**Determination of the biaxial strain in the (0001) plane at which ScNbSe4 (P-6m2) attains a prescribed mean nearest-neighbour distance**

The aim is to find the biaxial strain in the (0001) plane that brings the mean nearest-neighbour distance of ScNbSe4 (P-6m2) to 2.6549 Å, within 0.0006 Å. This is done by a sequence of calculations with PBE+D3(BJ) in VASP. The settings open to calculation are restricted to -2.4, -1.2, 0, +1.2 and +2.4 %.

At 0 %, the first run yields 2.6482 Å. The value obtained so far is too low. Since stretching a crystal usually moves its atoms apart, the next run is made at +2.4 %, which gives 2.6564 Å. The target lies between the results at 0 % and +2.4 %, so the next run is made at +1.2 %, between the two. It gives 2.6550 Å. The tolerance is thereby met, and no further runs are needed.

The following table records all of the runs described above, in chronological order.

```
strain (%)  mean nearest-neighbour distance (Å)
0                                        2.6482
2.4                                      2.6564
1.2                                      2.6550
```